Our task is to locate the biaxial strain in the (0001) plane that brings the minimum direct gap of W2TeSe3 (P3m1) to 0.85 eV, within 0.03 eV, by means of rVV10 calculations in the unnamed plane-wave code. The search is restricted to the settings at which runs can be performed, namely -3, -1.5, 0, +1.5 and +3 %.

The calculation at 0 %, our starting point, gives 1.02 eV. This is too high. With a single run the direction is not yet known, so a second run is made at +3 %. It gives 0.71 eV. A straight line through the last two runs reaches the target at about +1.6 %. The nearest available setting is +1.5 %, which gives 0.85 eV. The result is within the tolerance, so the target of 0.85 eV is met and no further runs are needed.

All of the runs described so far are summarised below in the order of their execution.

| strain (%) | minimum direct gap (eV) |
|---|---|
| 0 | 1.02 |
| 3 | 0.71 |
| 1.5 | 0.85 |